Finding the strain along [110] under uniaxial stress that gives TiO2 (P4_2/mnm) the density we want

Here we're looking for the strain along [110] under uniaxial stress that gives TiO2 (P4_2/mnm) a density of 4.218 g/cm³, within 0.007 g/cm³. The calculations are done with PBEsol in VASP 6.6.1. Keep in mind that the choices are 0, +1.5, +3 and +4.5 %. We can't do a run at any other setting.

The first run, at +4.5 %, gives 4.123 g/cm³. We know that stretching a crystal usually lowers its density. With the current value too low, the sensible next step is +1.5 %, and that gives 4.222 g/cm³. This result meets the target within the tolerance, and with two runs made, we're finished.